Which of 10 crystals that contain nitrogen has an effective electron mass of 0.896 mₑ, within 0.040 mₑ? We calculate the effective electron mass with LDA in Quantum ESPRESSO, one candidate at a time. For the geometry, we relied on structures that had already been relaxed with PBE+D3(BJ).

Here are the values of band gap for the candidates, known from earlier calculations.

```
candidate          band gap (eV)
ZrTi3N4Cl4 (Cmm2)            0.7
HfTi3N4Cl4 (Cmm2)            0.7
Zr2BrN2Cl (R3m)              1.5
HfNCl (R-3m)                 2.1
HfIN (R-3m)                  0.8
Al2PN (P-6m2)                0.3
B4PN3 (P-6m2)                0.3
ZrNCl (R-3m)                 1.7
HfBrN (R-3m)                 1.8
LaNbN2Cl2 (R3m)              1.6
```

Among crystals that contain nitrogen, a larger band gap usually goes with a larger effective electron mass, according to earlier results. This helps us decide which candidate to try next.

The first candidate is B4PN3, and its effective electron mass comes out at 0.071 mₑ.

The result is below the target. We therefore move to a larger band gap and try Zr2BrN2Cl (1.5 eV), which gives 0.867 mₑ.

This is the crystal we were looking for.